Our goal is a maximum zone-centre phonon frequency without LO shift of 805.19 cm⁻¹, within 30.00 cm⁻¹, among 10 crystals of two elements. We run MACE-MPA-0 in MACE on one candidate at a time.

For each candidate, the volume per atom is known from previous calculations:

```
candidate   structure  volume per atom (Å³)
WB4              Immm                   8.6
Na3As           Fm-3m                  22.6
Fe3Cu5           P4mm                  12.0
Ni3Bi4           C2/m                  21.5
Ag3Pd      Cu3Au type                  17.2
NbW6             C2/m                  16.3
NaH         rock salt                  14.4
Si3C13           P3m1                   7.4
Ti2V             Cmcm                  15.8
ScCu        CsCl type                  17.3
```

Among crystals of two elements, a larger volume per atom mostly goes with a lower maximum zone-centre phonon frequency without LO shift, according to earlier results. That helps us decide which candidate to try. The search begins with Fe3Cu5. Its maximum zone-centre phonon frequency without LO shift is 216.48 cm⁻¹. Since the result is too low, the next candidate should have a smaller volume per atom. We take Si3C13 (7.4 Å³) and get 1178.95 cm⁻¹. A straight line through the last two results puts the target at a volume per atom of about 9.2 Å³. Among the remaining candidates, WB4 comes nearest (8.6 Å³), and it gives 819.08 cm⁻¹. This crystal meets the target of 805.19 cm⁻¹ within the tolerance, so we stop after three runs.